We want a crystal among 14 crystals that contain bromine whose minimum direct gap is 2.39 eV to within 0.08 eV. Each candidate is calculated separately with PBE+D3(BJ) in Quantum ESPRESSO 7.5.

Each candidate's formation energy is already available from earlier calculations, as shown here.

| candidate | structure | formation energy (eV/atom) |
|---|---|---|
| CdGeBr6 | R3 | -0.8324 |
| Ca2H2BrCl | P4mm | -1.5972 |
| CdBr2 | R-3m | -1.0826 |
| Bi2IBr | Cm | -0.5589 |
| MgB2Br8 | P-3m1 | -0.7575 |
| LiAlBr4 | Cmmm | -1.4119 |
| SbBr3 | C2/m | -0.8385 |
| CdIBr | P3m1 | -0.9697 |
| Cd3HgBr3Cl5 | Cm | -1.0173 |
| AlAgBr2Cl2 | Cm | -1.0991 |
| Bi2SBr2O | P-4m2 | -0.8324 |
| Li2CuBr2Cl | P3m1 | -1.2718 |
| ZnCdBr2Cl2 | Cm | -1.1265 |
| NaGaBr4 | Cmcm | -1.2877 |

Earlier results for crystals that contain bromine show that those with a higher formation energy mostly have a smaller minimum direct gap. This guides the choice.

1. Ca2H2BrCl is calculated first and gives 3.98 eV.
2. The last result is above the target, so AlAgBr2Cl2 follows, whose formation energy of -1.0991 eV/atom is higher. It yields 2.53 eV.
3. The last two results, joined by a straight line, point to a formation energy of roughly -1.0510 eV/atom. Among those left, CdBr2 is closest at -1.0826 eV/atom, and its result is 2.94 eV.
4. The result for CdBr2 moved away from the target, against the rule of thumb, so the formation energy is not all that counts. The search continues. Since the value exceeds the target, we pick CdIBr, with a higher formation energy of -0.9697 eV/atom. Its result is 2.18 eV.
5. By a linear estimate, the target corresponds to a formation energy of about -1.0009 eV/atom. The next candidate is Cd3HgBr3Cl5, nearest at -1.0173 eV/atom, which gives 2.35 eV.

With this result, the crystal fits the target of 2.39 eV, and no further candidates are needed. The search took five runs.